The question is which strain along [1-100] under uniaxial stress gives LaCu3Pt2 (P6/mmm) a volume per atom of 16.94 Å³, allowing 0.01 Å³. It is settled by r2SCAN calculations in VASP. Runs exist for -1.6, -0.8, 0, +0.8 and +1.6 % only.

The search begins at 0 %, with a result of 16.85 Å³.

It is known that stretching a crystal usually gives it more volume. With the current value too low, the next run uses +0.8 % and yields 16.90 Å³.

A straight line through the last two runs reaches the target at about +1.44 %. The nearest available setting is +1.6 %, which gives 16.94 Å³.

The search is complete after three runs, since the result lies within the tolerance.